PBEsol calculations in Quantum ESPRESSO, one candidate at a time, are used to find which of 12 crystals that contain germanium reaches a band gap of 1.6 eV within 0.2 eV. All crystal structures had been relaxed with PBE prior to these calculations. The mean atomic mass, already known, is listed for each candidate:

```
candidate        mean atomic mass (u)
Ir4Si3Ge (Pm)                   115.7
Ge4SnPb3 (P3m1)                 128.9
Hf3GeO8 (C2)                     61.3
Si2GeSnO8 (C2)                   31.3
MgGeO3 (C2/m)                    29.0
SiGeO4 (P321)                    27.5
SiGe3O8 (P2)                     31.2
SiGeSnS6 (Cc)                    45.8
Si2GeN4 (I-42d)                  26.4
GeO2 (Pnma)                      34.9
Ge3N4 (Fd-3m)                    39.1
SiGeO4 (Pmma)                    27.5
```

Among crystals that contain germanium, a higher mean atomic mass has mostly gone with a smaller band gap in earlier results, and this guides the search.

First, SiGe3O8 is calculated: 2.1 eV. The value is too high. SiGeSnS6, with a higher mean atomic mass (45.8 u), gives 1.6 eV. This crystal meets the target of 1.6 eV, ending the search after two runs.